Finding the biaxial strain in the (001) plane that gives Cd4SeS3 (Cm) the wanted density

At which biaxial strain in the (001) plane does the density of Cd4SeS3 (Cm) come to 4.802 g/cm³, within 0.010 g/cm³? Calculations with PBE in VASP answer this. The available settings are limited to -4.5, -3, -1.5 and 0 %, and no runs are possible between or beyond them.

The search begins at -4.5 %. The result is 5.014 g/cm³.

The value so far is too high. Since stretching a crystal usually lowers its density, the next run moves to -1.5 %, which gives 4.867 g/cm³.

Drawing a straight line through the last two results gives about -0.2 % for the target. The closest setting that can be run is 0 %. It gives 4.803 g/cm³.

With this result inside the tolerance, the search for 4.802 g/cm³ is complete after three runs.